I now ask what biaxial strain in the (001) plane brings the in-plane stress of BaTiO3 (cubic perovskite) to -2.203 GPa, allowing a tolerance of 0.400 GPa. To find out, I carried out a series of rigid-ion Morse calculations in LAMMPS. The available data are limited to the settings -2, -1, +1 and +2 %.

The run at -2 %, with which I began, gives -4.595 GPa.
It is known that more stretching needs more tensile stress. With the current value too low, this points me towards +1 %, where the result is 1.985 GPa.
From the last two runs, a linear estimate puts the target at roughly -0.9 %. At -1 %, the nearest available setting, the result is -2.183 GPa.
This meets the target of -2.203 GPa within the tolerance, which concludes the search.